## Density across crystals that contain ruthenium: finding a crystal with a set value

Using the unnamed code and r2SCAN, the density of 16 crystals that contain ruthenium is calculated candidate by candidate until one reaches 9.328 g/cm³ within 0.200 g/cm³.

The candidates, with their known mean atomic mass, are:

| candidate | structure | mean atomic mass (u) |
|---|---|---|
| TaRuGe | P-6m2 | 118.22 |
| Ru9Mo | P-6m2 | 100.56 |
| TaAl3Ru2 | P4mm | 77.34 |
| AlRu2W | Heusler | 103.24 |
| TaNbCoRu5 | Immm | 104.77 |
| RhRu3 | Cu3Au type | 101.53 |
| PdPtRu3Si5 | P4mm | 74.51 |
| TiNb5AlRu7 | Amm2 | 89.06 |
| RuMo2 | I4/mmm | 97.66 |
| NbRu | P4/mmm | 96.99 |
| TiPtRu3Si5 | P4mm | 68.66 |
| CoNiRuSi6 | P3m1 | 43.02 |
| Fe7Ru | Fm-3m | 61.50 |
| IrRuSiGe | P4mm | 98.50 |
| NbRu3Si2 | P4/mmm | 75.38 |
| TiTaNb5Ru7 | Amm2 | 100.06 |

Since earlier results for crystals that contain ruthenium show that a higher mean atomic mass mostly comes with a higher density, the mean atomic mass serves as a guide.

For AlRu2W, the first candidate, the result is 12.140 g/cm³. To bring the value down, NbRu3Si2 is calculated (mean atomic mass 75.38 u, lower): 9.313 g/cm³. Here we have found the crystal in question, and no further run is needed.